At which biaxial strain in the (001) plane does the in-plane stress of HfTiVN3 (I4mm) reach 16.28 GPa, within 2.00 GPa? PBEsol calculations in VASP answer this. The entries for this crystal cover -2.4, -1.2, +1.2 and +2.4 % and no other settings.

Starting at +1.2 %, the run gives 8.14 GPa. The value so far is too low. Since more stretching needs more tensile stress, the next run uses +2.4 %, which gives 15.11 GPa. This is within the tolerance of the target, and the search ends after two runs.